Calculations with SevenNet-0 in SevenNet are used to determine the strain along [001] under uniaxial stress at which Al3Cu4 (I4/mmm) has a mean nearest-neighbour distance of 2.533 Å, to within 0.001 Å. No settings other than -1, -0.5, 0, +0.5 and +1 % were considered in the runs.

Starting at 0 %, the result is 2.536 Å. The current value is too high, and the physics offers a clear guide here: stretching a crystal usually moves its atoms apart. Following this, the search turns to -1 %, where the value is 2.530 Å. The last two runs, joined by a straight line, point to roughly -0.50 %. At -0.5 %, the closest setting available, the value is 2.533 Å. That result is close enough to the target, so no further runs are needed. In total the search took three runs.